For NbRh3 (Cu3Au type), the biaxial strain in the (111) plane is sought at which the volume per atom comes to 14.234 Å³, with a tolerance of 0.030 Å³. Each run uses r2SCAN+SOC as implemented in the unnamed code. The available runs are restricted to the settings -3, -2, -1 and 0 %.

The first run, at 0 %, gives 14.454 Å³.

The last value was too high. Because stretching a crystal usually gives it more volume, the search continued at -1 %, where the value is 14.245 Å³. The value is within the tolerance of the target, so the search stops here, after two runs in total.